# Finding the biaxial strain in the (001) plane at which YSc5N6 (Pmmm) reaches a given density

The question is at which biaxial strain in the (001) plane the density of YSc5N6 (Pmmm) reaches 4.59 g/cm³, within 0.01 g/cm³. I answered it with PET-MAD-S 1.6 calculations in UPET. The setup allows runs at -1.6, -0.8, 0, +0.8 and +1.6 % and at no other settings.

Starting at 0 % gives 4.64 g/cm³.
The value so far is too high. Since stretching a crystal usually lowers its density, the next run was +1.6 %, which gave 4.53 g/cm³.
From a straight line through the last two points, the target falls at about +0.73 %. At +0.8 %, the nearest setting, the result is 4.59 g/cm³.
That is within the tolerance of the target, so the search ends here.